At which pressure does NiSi2 (fluorite) have a Fermi velocity of 6.37 ×10⁵ m/s? We accept a deviation of 0.03 ×10⁵ m/s. The calculations use LDA in Elk. The crystal structures were relaxed beforehand with another method, PBEsol. The available settings are 0, 5, 10, 15 and 20 GPa. No other values can be used.

The search starts at 0 GPa, with a result of 6.78 ×10⁵ m/s.
Our first run took an end setting. The value came out too high. So we can only move in one direction. We try 5 GPa and get 6.57 ×10⁵ m/s.
We draw a straight line through the last two results. It meets the target at about 9.8 GPa. We run at 10 GPa, the closest setting we have, and get 6.38 ×10⁵ m/s.
That meets the target of 6.37 ×10⁵ m/s. No more runs are needed.